## Selection from crystals of three elements for a given formation energy

Which of 14 crystals of three elements has a formation energy of -2.16 eV/atom, within 0.10 eV/atom? Formation energy is calculated one candidate at a time with revPBE+D3 in SIESTA. Earlier calculations give the volume per atom of each candidate:

```
candidate,structure,volume per atom (Å³)
Sr2CaO3,P-3m1,16.2
ZnSiO3,R32,9.1
BiSb3Se6,R3m,28.2
Cd3SeS2,Imm2,26.3
AlGa3O6,Cm,10.5
MgHgI4,P2_1/m,40.3
In4GeO8,C2/m,13.7
Li2AuCl3,Cmcm,18.7
Hg3SeS2,Imm2,27.1
AlGaO3,C2/m,10.1
HgCdSe2,R3m,29.3
Al4GeO8,C2/m,10.1
MgCdI4,P2_1/m,40.4
Ga4SbP3,P-43m,22.9
```

The choice is guided by earlier results for crystals of three elements: where the volume per atom is larger, the formation energy is mostly higher.

AlGaO3 first: -2.41 eV/atom. The result is too low, so In4GeO8 follows, its volume per atom larger at 13.7 Å³. Result -1.51 eV/atom. By a straight line through the last two points, the target lies near 11.1 Å³ in volume per atom. AlGa3O6 (10.5 Å³) is nearest and gives -2.11 eV/atom. This crystal meets the target of -2.16 eV/atom within tolerance. Search ends.